Among 11 crystals of two elements, I searched for one whose mean nearest-neighbour distance is 2.056 Å to within 0.030 Å. Each candidate was calculated separately with HISS in the unnamed plane-wave code. I list the candidates with their mean atomic mass, which was available before the search.

```
candidate         mean atomic mass (u)
NbGe2 (I4/mmm)                   79.39
Cu3P (ReO3 type)                 55.40
HgSe (wurtzite)                 139.78
AlAg (WC type)                   67.43
BaS3 (P-42_1m)                   58.38
Gd2O3 (P-3m1)                    72.50
ZnS (wurtzite)                   48.72
TaC (rock salt)                  96.48
BaPb2 (Pnma)                    183.91
RuO2 (rutile)                    44.36
AlRu (CsCl type)                 64.03
```

For crystals of two elements, earlier results show that a higher mean atomic mass mostly goes with a larger mean nearest-neighbour distance, and I choose the next candidate on that basis. I began with NbGe2, whose mean nearest-neighbour distance I calculated as 2.750 Å. To bring the value down, I picked RuO2, with a lower mean atomic mass (44.36 u), and got 1.880 Å. From a straight line through the last two results, the target lies at a mean atomic mass of about 51.45 u. The run for ZnS, the nearest remaining candidate at 48.72 u, gave 2.334 Å. The search closes without a match. Judging by the guiding rule and what I have computed so far, the mean atomic mass of the wanted crystal should be between 44.36 u and 48.72 u. Among the candidates I have not yet tried, none lies in this window. The nearest value I obtained was RuO2's, at 1.880 Å.